One at a time, candidates from 11 crystals of the CsCl type that contain copper are calculated with PBE in FLEUR, until one shows a density of states near the Fermi level of 0.64 states/eV per atom within 0.04 states/eV per atom. All structures used here had previously been relaxed with PBEsol. Already available for all candidates is the mean atomic mass, listed here:

```
candidate  mean atomic mass (u)
CuRh                         83
ZnCu                         64
YCu                          76
TiCu                         56
AlCu                         45
ScCu                         54
InCu                         89
CuRu                         82
HfCu                        121
LiCu                         35
CoCu                         61
```

Earlier results for crystals of the CsCl type that contain copper show that those with a higher mean atomic mass mostly have a higher density of states near the Fermi level. This guides the choice of the next candidate.

The search starts with AlCu, whose density of states near the Fermi level comes out as 0.32 states/eV per atom. That is too low, so a crystal with a higher mean atomic mass comes next: CoCu, whose mean atomic mass is 61 u. It gives 0.83 states/eV per atom. That is too high, so a crystal with a lower mean atomic mass comes next: ScCu, whose mean atomic mass is 54 u. It gives 0.66 states/eV per atom. This crystal is the one that was looked for, so the search ends after three runs.